We look for a crystal with a volume per atom of 33.652 Å³, within 0.700 Å³. There are 12 crystals that contain calcium to choose from. Each candidate is calculated on its own, with PBEsol in VASP 6.6.1. We already know the mean atomic mass of all candidates. The table gives it.

\begin{tabular}{lrr}
\hline
candidate & structure & mean atomic mass (u) \\
\hline
Ca2TeSe & R-3m & 71.68 \\
Ca6HfO8 & Fm-3m & 36.46 \\
SrCaTi2O6 & Pmm2 & 31.94 \\
SrCaCd4Sb4 & C2/m & 106.44 \\
CaScTlN2 & R3m & 63.49 \\
Ca2MgO3 & P-3m1 & 25.41 \\
CaCd3 & Cu3Au type & 94.33 \\
Ca2HfO4 & I4/mmm & 46.09 \\
CaLa2TiO6 & P2\_1/c & 46.18 \\
CaCuAs & I4\_1md & 59.52 \\
CaY2Te4 & P2/m & 104.04 \\
Ba3CaNb2O9 & P6\_3/mmc & 52.12 \\
\hline
\end{tabular}

For crystals that contain calcium, earlier results show that a higher mean atomic mass mostly goes with a larger volume per atom. We use this to pick the next candidate.

For SrCaTi2O6, the first candidate, the volume per atom is 11.721 Å³. This is too low. So we pick a crystal with a higher mean atomic mass: CaY2Te4, with 104.04 u. It gives 33.269 Å³. This is the crystal we were looking for.